Which of 11 crystals that contain selenium has a transverse speed of sound of 2.312 km/s, within 0.050 km/s? We calculate the transverse speed of sound one candidate at a time with Stillinger-Weber in LAMMPS 22 Jul 2025. Here is the volume per atom of each candidate, taken from earlier calculations.

```
candidate           volume per atom (Å³)
ZnHg3TeSe2S (Amm2)                27.045
Cd3Hg3SeS5 (P3m1)                 25.441
CdHg4Te4Se (I-4)                  32.577
Cd7Se3S4 (R3m)                    26.027
Hg4Se3S (P3m1)                    27.337
Cd3HgSe2S2 (P3m1)                 26.287
Zn6Cd2TeSeS6 (Pm)                 22.529
CdHg2Se3 (Imm2)                   27.992
Cd7Te5SeS (Cm)                    31.607
Zn3Cd5SeS7 (P3m1)                 23.132
Zn3Se2S (I-4m2)                   21.891
```

For crystals that contain selenium, those with a larger volume per atom mostly have a lower transverse speed of sound. We use this to choose the next candidate.

For Zn6Cd2TeSeS6, the first candidate, the transverse speed of sound is 2.814 km/s.

This is too high, so we pick a crystal with a larger volume per atom: Cd7Se3S4, at 26.027 Å³. It gives 2.642 km/s.

Above target. CdHg2Se3 has a larger volume per atom, 27.992 Å³, and gives 1.740 km/s.

The linear estimate is a volume per atom of about 26.746 Å³. The closest remaining candidate is ZnHg3TeSe2S, at 27.045 Å³, which gives 1.627 km/s.

This breaks the rule of thumb: ZnHg3TeSe2S lands further from the target. The volume per atom is only a rough guide. The search goes on. Since the result is too low, the next candidate has a smaller volume per atom: Cd3HgSe2S2, at 26.287 Å³, giving 2.302 km/s.

This crystal is the one we were looking for.